# Matching a target formation energy across crystals that contain aluminium

The goal is a formation energy of −2.7399 eV/atom, within 0.1000 eV/atom, among 11 crystals that contain aluminium. We calculate candidates one by one with MACE-MPA-0 in MACE. Previous calculations supply the volume per atom for all candidates. We list them here.

```json
[
  {"candidate": "AlIn2BSb4", "structure": "P-4m2", "volume per atom (Å³)": 29.69},
  {"candidate": "Al2CoNi4Si3", "structure": "Amm2", "volume per atom (Å³)": 11.31},
  {"candidate": "ZnAl2O4", "structure": "R3m", "volume per atom (Å³)": 10.08},
  {"candidate": "AlIn5N6", "structure": "Pmm2", "volume per atom (Å³)": 15.07},
  {"candidate": "Al4Ga3InN8", "structure": "Cm", "volume per atom (Å³)": 11.65},
  {"candidate": "AlIn2Sb3", "structure": "P3m1", "volume per atom (Å³)": 33.94},
  {"candidate": "KHf2AlO6", "structure": "Amm2", "volume per atom (Å³)": 18.39},
  {"candidate": "Al3Ni2Cu", "structure": "P4mm", "volume per atom (Å³)": 12.58},
  {"candidate": "LiAlGe", "structure": "half-Heusler", "volume per atom (Å³)": 17.95},
  {"candidate": "Al2SiGeO7", "structure": "Cm", "volume per atom (Å³)": 10.78},
  {"candidate": "AlSb", "structure": "Immm", "volume per atom (Å³)": 23.22}
]
```

Among crystals that contain aluminium, a larger volume per atom mostly goes with a higher formation energy, according to earlier results. This guides which candidate we try.

Our first calculation, for AlIn2BSb4, yields 0.1208 eV/atom. We need a lower result, so we take Al2SiGeO7, with a smaller volume per atom of 10.78 Å³. The calculation gives −2.7051 eV/atom. So this crystal is the one we look for, found after two runs.